Which of the crystals that contain arsenic reaches a target density of states near the Fermi level

This brief searches 16 crystals that contain arsenic for one whose density of states near the Fermi level is 0.581 states/eV per atom, to within 0.030 states/eV per atom. Each candidate is calculated in turn with LDA, using CP2K 2026.2. These calculations start from structures that had already been relaxed with r2SCAN.

Already available for all candidates is the mean atomic mass, shown in the table.

| candidate | structure | mean atomic mass (u) |
|---|---|---|
| ScAs | rock salt | 59.9 |
| Ga3As2N5 | I-4m2 | 42.9 |
| RbAsTe2 | P4/mbm | 103.9 |
| AlBAsN | R3m | 31.7 |
| GaInAsN | R3m | 68.4 |
| Y4ScAs5 | I4/m | 77.5 |
| Al2AsN | Cm | 35.7 |
| InAs | rock salt | 94.9 |
| MoAs2 | C2/m | 81.9 |
| InBSbAs | Pmm2 | 80.6 |
| MoAs | Pnma | 85.4 |
| InSbAsN | P3m1 | 81.4 |
| Cr3NiAs4 | P-3m1 | 64.3 |
| NaCd4As3 | R-3m | 87.2 |
| CsLaAs | Imm2 | 115.6 |
| MoAs | P6_3/mmc | 85.4 |

Earlier results indicate that, for crystals that contain arsenic, the density of states near the Fermi level is mostly higher where the mean atomic mass is higher. The choice of candidates follows this pattern. For Y4ScAs5, the first candidate, the calculated density of states near the Fermi level is 0.123 states/eV per atom. The value falls short of the target, so the next choice is RbAsTe2, whose mean atomic mass is higher at 103.9 u. Its result is 0.692 states/eV per atom. A linear estimate based on the last two results points to a mean atomic mass of about 98.7 u, and InAs, the nearest remaining candidate at 94.9 u, yields 0.581 states/eV per atom. The result is close enough to 0.581 states/eV per atom, so this crystal is the one the search was looking for.